Finding a crystal with a chosen density among crystals that contain cobalt

Among 13 crystals that contain cobalt, one with a density of 15.6 g/cm³ is wanted, to within 0.3 g/cm³. The density is obtained for each candidate in turn with PBEsol, using Quantum ESPRESSO. Known values of mean atomic mass for the candidates are as follows.

| candidate | structure | mean atomic mass (u) |
|---|---|---|
| CoNiSe3 | R-3 | 70.9 |
| MnCoPt2 | P3m1 | 126.0 |
| BaCoS2 | P4/nmm | 65.1 |
| Fe4Co | I4/mmm | 56.5 |
| TaCo2Rh | P4/mmm | 100.4 |
| FeCo4Ni3 | P-6m2 | 58.5 |
| Co2NiPt | Pmmm | 92.9 |
| Co3Ru2Si10 | R-3m | 44.0 |
| AlCoCuW | P4mm | 83.3 |
| MnCo | P4/mmm | 56.9 |
| CoNi2Pd3Si3 | I-4m2 | 64.4 |
| Al4CoCu | P4/mmm | 38.4 |
| Fe2Co2Ni | R3m | 57.6 |

The choice is guided by earlier results for crystals that contain cobalt: within that group, those with a higher mean atomic mass mostly show a higher density. For Fe2Co2Ni, the first candidate, the density comes out at 8.9 g/cm³. This is too low, so the next candidate has a higher mean atomic mass: TaCo2Rh, with 100.4 u. It gives 13.4 g/cm³. On a straight line through the two latest results, the target corresponds to a mean atomic mass of about 121.3 u. Among the remaining candidates MnCoPt2 is nearest, with 126.0 u. Its value is 15.4 g/cm³. The search therefore ends here, after three runs, with this crystal as the answer.